This section searches 11 crystals of space group P3m1 for one with a shear modulus of 42 GPa, within 1 GPa, calculating one candidate at a time with r2SCAN+rVV10 in the unnamed plane-wave code. For each candidate, earlier calculations provide the mean nearest-neighbour distance:

```
candidate,mean nearest-neighbour distance (Å)
Sn3I5Br,3.1418
InGe2SbS5,2.5785
PbBr2,3.0414
CdPbI4,3.1172
Sn3TeSeS,2.9193
TiSnSeS3,2.5170
GaInP2,2.4059
YGaInN3,2.2691
In2SbP,2.6241
In2AsP,2.5730
Zn2TeSe,2.4937
```

Guiding the choice is a trend seen in earlier results for crystals of space group P3m1: a larger mean nearest-neighbour distance mostly goes with a lower shear modulus. A first calculation, for Sn3TeSeS, yields a shear modulus of 18 GPa. This is too low, so a crystal with a smaller mean nearest-neighbour distance comes next: TiSnSeS3, whose mean nearest-neighbour distance is 2.5170 Å. It gives 24 GPa. Too low. Moving to a smaller mean nearest-neighbour distance, the next choice is YGaInN3 (2.2691 Å), which yields 73 GPa. According to a straight line through the last two results, the target corresponds to a mean nearest-neighbour distance near 2.4259 Å. GaInP2, whose mean nearest-neighbour distance of 2.4059 Å is closest among those left, yields 42 GPa. Since the result falls within the tolerance of the target, this crystal is the answer and the search ends.